**A wanted transverse speed of sound among crystals of space group Cm**

Which of 10 crystals of space group Cm has a transverse speed of sound of 3.14 km/s, within 0.08 km/s? The transverse speed of sound is calculated with PBE in the unnamed code, one candidate at a time. From previous calculations, the volumes per atom of the candidates are:

| candidate | volume per atom (Å³) |
|---|---|
| AlIn3Sb4 | 34.80 |
| Al6SbAs3P2 | 23.55 |
| YAlIn2N4 | 15.09 |
| Al3InO6 | 10.88 |
| ScAlGa2N4 | 9.89 |
| Sn4Se5S3 | 26.77 |
| AlGaIn2AsP3 | 24.13 |
| Ga4In2As3P3 | 23.98 |
| SiGe3 | 22.89 |
| Zn3CdSeS3 | 22.41 |

Earlier results for crystals of space group Cm show that those with a larger volume per atom mostly have a lower transverse speed of sound. This guides the choice of the next candidate.

Candidate 1 is Al3InO6. The calculation gives 4.09 km/s. That is above the target, so the next candidate has a larger volume per atom: Zn3CdSeS3, at 22.41 Å³. It gives 2.41 km/s. Through the last two results a straight line suggests a volume per atom near 17.40 Å³. YAlIn2N4, at 15.09 Å³, is the nearest of the remaining candidates and gives 2.98 km/s. Summary after three runs: the wanted crystal should have a volume per atom somewhere between 10.88 Å³ and 15.09 Å³, going by the results and the rule behind the search. The untried candidates all lie outside this range, so the search ends here. The closest value obtained was 2.98 km/s, for YAlIn2N4.